### Targeting a prescribed band gap of ZnSnS2 (R-3m) via the strain along [0001] under uniaxial stress

At which strain along [0001] under uniaxial stress does ZnSnS2 (R-3m) attain a band gap of 0.93 eV (tolerance 0.01 eV)? This is addressed with rev-vdW-DF2 calculations performed in VASP. Calculations are available only at the following settings: 0, +1, +2 and +3 %.

The first run, at 0 %, gives 0.75 eV.

With the first result, obtained at the end of the range, lying below the target, the remaining candidates all lie on one side. +2 % follows and yields 0.89 eV.

From a straight line through the last two runs, the target lies at about +2.6 %. The run at +3 %, the closest available setting, gives 0.95 eV.

The search ends without a match. Adjacent settings +2 % and +3 % bracket the target of 0.93 eV, yet both results fall outside the tolerance. The nearest result is 0.95 eV, from +3 %, and a straight line between the two reaches the target near +2.7 %.